For AlGaSbAs (R3m), the pressure is changed until the mean nearest-neighbour distance is 2.509 Å, within 0.002 Å. All runs are done with PBE in GPAW 26.7.0. Only the values 0, 1, 2 and 3 GPa can be sampled in the calculations.

The first run, at 0 GPa, gives 2.547 Å.
The last value was too high. It is known that pressure usually brings the atoms closer together. This points to 2 GPa as the next setting. The run gave 2.520 Å.
A straight line through the last two runs reaches the target at about 2.8 GPa. The nearest available setting is 3 GPa, which gives 2.508 Å.
At 3 GPa, the value is 2.508 Å. This meets the target of 2.509 Å. The search took three runs.